The question here is which of 11 crystals that contain oxygen has a density of 6.4 g/cm³, within 0.1 g/cm³. The density is calculated with revPBE in GPAW, one candidate at a time.

Below we list the mean atomic mass of all candidates, which is already known.

```json
[
  {"candidate": "TiO2 (P6_222)", "mean atomic mass (u)": 27},
  {"candidate": "In2O3 (C2/m)", "mean atomic mass (u)": 56},
  {"candidate": "LiNbO3 (R-3)", "mean atomic mass (u)": 30},
  {"candidate": "ZrSnO4 (P-4m2)", "mean atomic mass (u)": 46},
  {"candidate": "ZrO2 (P4_2/nmc)", "mean atomic mass (u)": 41},
  {"candidate": "HfSiO4 (I4_1/amd)", "mean atomic mass (u)": 45},
  {"candidate": "MgZnO2 (R3m)", "mean atomic mass (u)": 30},
  {"candidate": "Mg3TeO2 (P-3m1)", "mean atomic mass (u)": 39},
  {"candidate": "LaYAl2O6 (R32)", "mean atomic mass (u)": 38},
  {"candidate": "NaAgO (P4/mmm)", "mean atomic mass (u)": 49},
  {"candidate": "SnO2 (rutile)", "mean atomic mass (u)": 50}
]
```

Since earlier results for crystals that contain oxygen show that a higher mean atomic mass mostly goes with a higher density, this trend serves as a guide in the search.

1. A first calculation for MgZnO2 yields a density of 4.0 g/cm³.
2. This is too low, so we turn to a crystal with a higher mean atomic mass: ZrSnO4, with 46 u. It gives 6.3 g/cm³.

It matches the target of 6.4 g/cm³, and the search stops with this crystal.